## Data on La2O3 (P-3m1): linear thermal expansion coefficient at 300 K versus pressure

Calculations with PBEsol in Quantum ESPRESSO were used to determine at which pressure the linear thermal expansion coefficient at 300 K of La2O3 (P-3m1) comes to 10.77 ×10⁻⁶/K, within 0.20 ×10⁻⁶/K. Runs are available at 0, 2, 4, 6 and 8 GPa and at no other settings, which means the setting in question can only be one of these.

Starting at 0 GPa, the calculation gives 12.60 ×10⁻⁶/K. With the first run placed at an extreme setting and its result too high, the remaining choices all lay on one side of it. The search therefore continued with 2 GPa, and the result there was 10.89 ×10⁻⁶/K. The result is within the tolerance of the target, which concludes the search.